### The biaxial strain in the (111) plane at which Sn (diamond) reaches a given volume per atom

The target is a volume per atom of 36.82 Å³ for Sn (diamond), within 0.05 Å³. The setting to vary is the biaxial strain in the (111) plane. Each run uses SevenNet-l3i5 in SevenNet. We can run the calculation at -1.2, 0, +1.2 and +2.4 % only.

First run: +2.4 %. Result: 37.45 Å³.
The current value is too high. Physics tells us that stretching a crystal usually gives it more volume. This points to 0 %, which gives 36.82 Å³.
This is within the tolerance. The search ends.